# Dependence of the refractive index at 193 nm of MoO3 (P2_1/m) on biaxial strain in the (001) plane

This section determines the biaxial strain in the (001) plane required for MoO3 (P2_1/m) to reach a refractive index at 193 nm of 1.571 within 0.003. All runs were performed in VASP at the r2SCAN+rVV10 level. Of all conceivable settings, runs are possible only at -1.5, -1, -0.5 and 0 %.

The search was started at 0 %, where a value of 1.565 was obtained.
The first run was made at the extreme end of the available settings, and its result was too low. Only settings on one side therefore remain, and −0.5 % was taken next. It gave 1.573.
At −0.5 %, the result of 1.573 satisfies the target of 1.571. In total, two runs were needed.
Interpolation between the runs indicates that exactly 1.571 would be reached at about −0.375 %.